To find the strain along [100] under uniaxial stress at which Sn (I4_1/amd) attains a product of resistivity and mean free path of 8.1 ×10⁻¹⁶ Ω m², within 0.1 ×10⁻¹⁶ Ω m², we performed a series of PBEsol calculations with SIESTA. Since runs are possible only at -3.6, -2.4, -1.2 and 0 %, the answer is restricted to these values.

An initial calculation at 0 % yields 8.5 ×10⁻¹⁶ Ω m². With the first run at the edge of the range giving too high a value, the search could continue in one direction only, and the run at −2.4 % then gave 8.3 ×10⁻¹⁶ Ω m². Because the value moved towards the target but fell short, we went on to −3.6 %, where the calculation yields 8.1 ×10⁻¹⁶ Ω m². The result is thus within the tolerance, and the search concluded after three runs in total.